Aim: find the strain along [0001] under uniaxial stress at which LuZn3As2P (P-6m2) has a transverse strain of 0.05 %, within 0.01 %. Calculations with LDA in VASP 6.6.1. The calculations can be done at -1, -0.5, +0.5 and +1 % and at no other settings.

Initial setting +1 %. Result: -0.10 %. Current value: too low. Since a crystal that is stretched in one direction usually shrinks across it, the next setting is -0.5 %. Result: 0.05 %. That meets the target 0.05 % within tolerance. Search stopped after two runs.